For Fe2S3 (R-3c) I wanted the strain along [0001] under uniaxial stress at which the uniaxial stress reaches −1.591 GPa, within 0.300 GPa. I searched for it with PET-MAD-S 1.6 calculations in UPET 0.3.1. Runs can be done at -3, -1.5, +1.5 and +3 % and at no other setting.

I began with a run at +1.5 % and got 1.459 GPa. The current value is too high. More stretching needs more tensile stress, so I chose −3 % as the next setting. It gave −3.314 GPa. A straight line through the last two runs reaches the target at about −1.4 %. The nearest setting available is −1.5 %, and it gave −1.543 GPa. Since this lies within the tolerance, no further runs were needed. The search took three runs in total.